## Finding the share of Te replaced by S that gives ZnTe (zinc blende) a chosen volume per atom

The aim here is a volume per atom of 20.9 Å³ for ZnTe (zinc blende), to within 0.4 Å³, by adjusting the share of Te replaced by S. Each trial is a calculation with PBEsol in SIESTA. It helps to keep in mind that the calculations cover just 0, 50, 75 and 100 %, and nothing beyond these settings.

Starting at 0 %, the calculation returns 27.9 Å³.

The first run already used a setting at one end of the available range, and its result came out too high. That leaves only settings on one side to try, so the next run uses 75 %. It gives 21.1 Å³. This is close enough to the target of 20.9 Å³, so the search stops after two runs.